Tuning the mean nearest-neighbour distance of Si7GeSn2 (Cm) by biaxial strain in the (010) plane

The question was at which biaxial strain in the (010) plane the mean nearest-neighbour distance of Si7GeSn2 (Cm) reached 2.446 Å, within 0.002 Å. I answered it with calculations using GFN1-xTB in tblite. I was limited to runs at -2, -1, 0, +1 and +2 %, so no intermediate settings were tried.

The starting point was 0 %, and the run there gave 2.434 Å. Since stretching a crystal usually moves its atoms apart and the current value was too low, the next run went to +1 %. That run gave 2.445 Å. That met the target: at +1 % the value was 2.445 Å, against 2.446 Å, after two runs in total.